Calculations with PBEsol in the unnamed plane-wave code were run to find the strain along [001] under uniaxial stress that brings the volume per atom of TiO2 (rutile) to 10.351 Å³, within 0.005 Å³. At present, runs can be set up at -1.5, -0.75, 0, +0.75 and +1.5 % only.

With the first setting, 0 %, the value is 10.326 Å³. Because stretching a crystal usually gives it more volume, a value that is too low calls for a move toward +1.5 %. The run there gives 10.373 Å³. According to a straight line through the last two runs, about +0.80 % should meet the target. The run at +0.75 %, the closest setting, gives 10.350 Å³. That is close enough to 10.351 Å³, so the search stops after three runs.